The target is a volume per atom of 23.178 Å³ for BaSrAl8 (Cmmm), with a tolerance of 0.009 Å³. The strain along [100] under uniaxial stress is varied, and each setting is calculated with SevenNet-0 in SevenNet. Only the values -1.6, -0.8, 0, +0.8 and +1.6 % can be sampled in the calculations.

The first run, at 0 %, gives 23.115 Å³.

The last value was too low. It is known that stretching a crystal usually gives it more volume. This points to +1.6 % as the next setting. The run gave 23.206 Å³.

A linear estimate from the last two runs puts the target near +1.11 %. The closest setting is +0.8 %. It gives 23.161 Å³.

We found no setting that fits. +0.8 % and +1.6 % are neighbouring settings, and their results bracket the target of 23.178 Å³. Both fall outside the tolerance. +0.8 % gives the closest value, 23.161 Å³. A straight line between the two results meets the target at about +1.10 %.